The task is to find the biaxial strain in the (100) plane at which Al3GaO6 (Cm) has a density of 4.228 g/cm³, to within 0.008 g/cm³. The calculations use PET-MAD-S 1.6 in UPET. We can only run the calculation at the following settings: -2, -1, 0, +1 and +2 %.

The starting run at −2 % comes out at 4.309 g/cm³.

At this point the value is too high. Recall that stretching a crystal usually lowers its density. Following this, we move to −1 %, which gives 4.268 g/cm³.

A linear estimate from the last two runs puts the target near 0.0 %. We run at 0 %, the closest available setting, and get 4.226 g/cm³.

This matches the target of 4.228 g/cm³ within the tolerance, so the search stops after three runs.